Problem: which of 9 crystals that contain tantalum has a maximum zone-centre phonon frequency without LO shift of 158.37 cm⁻¹, to within 30.00 cm⁻¹? We calculate the maximum zone-centre phonon frequency without LO shift with PET-OMat-S in UPET, one candidate at a time. Before starting, it helps to collect what earlier calculations tell us about the volume per atom of each candidate:

```
candidate            volume per atom (Å³)
TiTa2 (P-3m1)                        17.9
Ti3Ta5C4 (P3m1)                      13.5
TaNb5C6 (R32)                        13.4
Ta6PdPt (P4/mmm)                     17.4
NaTaH3O (P-1)                        11.7
ScTaO4 (I4_1md)                      12.2
ZrTaIr2Si2 (Pmn2_1)                  15.5
TaMo2CN2 (Cm)                        10.5
Zr3Ta2Al (R32)                       20.2
```

Among crystals that contain tantalum, a larger volume per atom has so far mostly gone with a lower maximum zone-centre phonon frequency without LO shift. This guides the choice of the next candidate.

The first calculation, for Ti3Ta5C4, gives 652.68 cm⁻¹. The value exceeds the target. Next is Ta6PdPt, with a larger volume per atom, namely 17.4 Å³. The calculation gives 178.18 cm⁻¹. This crystal matches the target of 158.37 cm⁻¹, and the search ends after two runs.